Films that contain oxygen with a chosen ionisation energy

The aim is to find, among 9 films that contain oxygen, a crystal whose ionisation energy is 9.0 eV, to within 0.2 eV. Candidates are calculated one after the other using HISS+SOC in the unnamed code. Each crystal structure had first been relaxed with HSE06, and these calculations build on that. Earlier calculations already give the band gap for every candidate, as listed here.

| candidate | crystal structure | film | band gap (eV) |
|---|---|---|---|
| TaGaO4(010) | P2/c | 11.2 Å | 5.72 |
| Ba3Lu2O6(101) | I4/mmm | 8.4 Å | 4.40 |
| ScZrTaO6(100) | P4_2nm | 9.6 Å | 6.03 |
| Ca2PtO4(100) | Pbam | 11.4 Å | 2.16 |
| HfO2(010) | Pnma | 8.2 Å | 6.29 |
| Ba4P2O(110) | Cmce | 16.2 Å | 1.62 |
| InBiO3(11-20) | R3c | 11.7 Å | 3.98 |
| BiVO4(100) | I4_1/amd | 3.7 Å | 4.81 |
| CaSnO3(10-11) | R-3 | 9.1 Å | 4.66 |

In earlier results for films that contain oxygen, the ones with a larger band gap mostly had a higher ionisation energy as well. This serves as a guide for the search. A first calculation for CaSnO3(10-11) yields an ionisation energy of 6.7 eV. That is below the target. Next comes HfO2(010), with a larger band gap of 6.29 eV, and it gives 8.9 eV. HfO2(010) meets the target with 8.9 eV, after two runs in all.